To find the biaxial strain in the (110) plane for which the phonon-limited electron mobility at 300 K normal to the strained plane of ZnSe (zinc blende) is 790.3 cm²/(V s) (within 6.0 cm²/(V s)), I ran a series of PBEsol calculations in Quantum ESPRESSO. The mobility also draws on other calculations: HSE06 bands from VASP, and GGA electron–phonon couplings from Quantum ESPRESSO. Only 0, +1, +2 and +3 % can be used as settings.

Starting at 0 %, I obtain 802.6 cm²/(V s).

First run: an extreme setting, and the value is too high. There is nothing further out in that direction, so the search moves the other way. +2 % gives 722.0 cm²/(V s).

Since the results at 0 % and +2 % bracket the target, the next run was at +1 %, between the two. It yields 770.2 cm²/(V s).

The neighbouring settings 0 % and +1 % give results on either side of the target of 790.3 cm²/(V s), and no setting between them is available. Neither result lies within the tolerance. The closest is 0 %, with 802.6 cm²/(V s), and a straight line through both results meets the target near +0.4 %.